Exercise: at which pressure does the volume per atom of FeRuBi2O6 (C2/m) reach 12.47 Å³, within 0.02 Å³? We answer this with calculations using PET-OMat-S in UPET 0.3.1. A calculation is possible at 0, 1.5, 3 and 4.5 GPa, but at no other setting.

First, a run at 3 GPa. This gives 12.63 Å³.

We have a value that is too high. It is known that pressure lowers the volume per atom. This points to 4.5 GPa as the next setting. That run gives 12.48 Å³. This meets the target of 12.47 Å³ within the tolerance. The search took two runs.